This search targets a maximum zone-centre phonon frequency without LO shift of 863.1 cm⁻¹ (within 0.6 cm⁻¹) for SrNb2O6 (P4/mmm), varying the biaxial strain in the (001) plane. All runs use PBEsol in VASP. Runs can be performed at 0, +0.75, +1.5 and +2.25 %, but not at any intermediate setting.

We start at 0 %, which gives 854.4 cm⁻¹. Starting from an extreme setting, the first result came out too low. This leaves the settings on one side only, and the next run, with +1.5 %, yields 862.9 cm⁻¹. This matches the target of 863.1 cm⁻¹ within the tolerance, so the search ends.